Sought is the biaxial strain in the (0001) plane at which CdSe (wurtzite) has a strain normal to the plane of 2.10 % (within 0.20 %). Calculations with PBE+D3(BJ) in GPAW are used for this. Runs can be performed at the following settings only: -2.4, -1.2, +1.2 and +2.4 %.

A starting run at +1.2 % yields −1.11 %. Because a crystal that is stretched in a plane usually gets thinner across it, a value that is too low indicates on which side the next setting should lie. The setting −2.4 % was taken and yielded 2.22 %. The result lies close enough to the target, and no further runs are needed. In total, two runs were made. About −2.27 % is obtained by interpolation as the setting for exactly 2.10 %.